For LiBiO3 (R-3c), at which pressure does the band gap come to 0.826 eV within 0.010 eV? This is settled by optB86b-vdW calculations in VASP. Before these calculations, all structures were relaxed with r2SCAN. We can run at 0, 2.5, 5 and 7.5 GPa and at no other settings.

The first run, at 0 GPa, gives 0.750 eV. Value too low on the first run, at the limit of the range. With only one side left to try, 5 GPa is the obvious next step. It returns 0.897 eV. Drawing a straight line through the last two points puts the target near 2.6 GPa. We run the nearest available setting, 2.5 GPa, and get 0.825 eV. Inside the tolerance, so no further runs are needed. Three runs in all.